At which biaxial strain in the (010) plane does SnSiO4 (C2) reach an in-plane stress of 1.7 GPa, within 0.2 GPa? We settle this with PBE calculations done in VASP. The calculations can be done at -2.4, -1.2, +1.2 and +2.4 % and at no other settings.

At -1.2 %, the starting point, the result is -0.7 GPa. Our current value was too low. Physics helps here: more stretching needs more tensile stress. That fixes the side of the next setting, +1.2 %, and the run there gave 0.8 GPa. Drawing a straight line through the last two results puts the target at roughly +2.6 %. The next run was therefore at +2.4 %, the nearest available setting, and gives 1.7 GPa. That result falls inside the tolerance, and the search ends after three runs.